ZrHfSe4 (Pc): the biaxial strain in the (010) plane for a given band gap

At which biaxial strain in the (010) plane does the band gap of ZrHfSe4 (Pc) reach 0.76 eV, within 0.01 eV? Calculations with PBE in GPAW with local orbitals answer this. Results can be obtained at -2, -1, 0, +1 and +2 % only.

The search starts at 0 %. The result is 0.65 eV. The value is too low. A single run gives no direction, so the next try is at +1 %. The result is 0.72 eV. The linear estimate from the last two runs is about +1.6 %. The next run uses the nearest available setting, +2 %, and gives 0.76 eV. This matches the target of 0.76 eV within the tolerance. The search stops here.